**Crystals that contain bismuth: selection by degree of spin polarisation near the Fermi level**

This search looks for a crystal among 10 crystals that contain bismuth whose degree of spin polarisation near the Fermi level comes to 102 %, to within 4 %. Each is calculated in turn with PBEsol in GPAW. Geometry came from a prior PBE relaxation. Available beforehand: mean atomic mass for every candidate.

```
candidate	structure	mean atomic mass (u)
AlRuBi2O6	R3	64.20
GaFe3Bi	R-3m	89.25
BaSrCrBiSe6	F-43m	95.98
ScRuBi2O6	R3	66.00
MnFeBi2O6	R3	62.47
Cr3Fe3Bi2	P-6m2	92.69
SrCaMn2Bi4	P4mm	134.19
Cr3Co3Bi2	P-6m2	93.84
MnBi	NiAs type	131.96
Mn3Cr3Bi2	P-6m2	92.35
```

Earlier results on crystals that contain bismuth show a trend: where mean atomic mass is higher, degree of spin polarisation near the Fermi level is mostly lower. Candidates are chosen with this in mind. Starting with ScRuBi2O6, the degree of spin polarisation near the Fermi level comes out as 96 %. Result too low. Next candidate MnFeBi2O6, mean atomic mass 62.47 u, lower than before. Result 100 %. Target met. This crystal ends the search after two runs.